## Strain along [001] under uniaxial stress and the band gap of SnS2 (Fd-3m)

TASK calculations in VASP locate the strain along [001] under uniaxial stress that gives SnS2 (Fd-3m) a band gap of 2.06 eV, within 0.01 eV. We relax all structures with HSE06 before these calculations. The available runs cover -3.6, -2.4, -1.2 and 0 % and no settings in between.

A first calculation at -2.4 % returns 2.00 eV.

That lies below the target. One run cannot show which way to move, so the next run goes to -1.2 % and gives 2.06 eV.

This lies within the tolerance around the target of 2.06 eV, so the search stops after two runs.